Using PBEsol in VASP 6.6.1, we searched for the biaxial strain in the (0001) plane at which the density of Y2Sc3In2N7 (R3m) came to 6.188 g/cm³, within 0.009 g/cm³. Runs were possible only at the settings -1, -0.5, 0, +0.5 and +1 %, so the calculations were limited to these values.

The first run, at 0 %, gave 6.097 g/cm³. At this point the value was too low. From physics, stretching a crystal usually lowers its density. Following this, −0.5 % was run next and gave 6.142 g/cm³. A straight line through the last two runs reached the target at about −1.01 %. The nearest available setting was −1 %, which gave 6.187 g/cm³. The result was within the tolerance, and the search ended here after three runs.

All the runs described above are listed in the table below, in the order in which they were carried out.

| strain (%) | density (g/cm³) |
|---|---|
| 0 | 6.097 |
| −0.5 | 6.142 |
| −1 | 6.187 |